The task is to find the thickness of a film with (11-20) faces at which the electron affinity of LiGaS2 (P3m1) reaches 4.08 eV, to within 0.05 eV. Calculations with PBEsol in Quantum ESPRESSO 7.5 are used to answer it. Calculations can only be run at the following settings: 3.8, 7.6, 11.4 and 15.2 Å.

A first calculation at 3.8 Å yields 3.42 eV.

Because the first setting was at the edge of the range and its value was too low, the remaining settings all lie in one direction. 7.6 Å follows and returns 4.08 eV.

That lies within tolerance, and no further runs are needed.